I want the biaxial strain in the (001) plane at which InCuSe2 (P-4m2) has a volume per atom of 24.42 Å³, to within 0.03 Å³. The runs are r2SCAN calculations in VASP. The settings available to me are -2, -1, 0, +1 and +2 %, and no others.

Starting point: 0 %, giving 24.59 Å³. The last result is too high, and stretching a crystal usually gives it more volume. I therefore chose -1 % as the next setting. Result: 24.42 Å³. This is close enough to 24.42 Å³, and the search ends.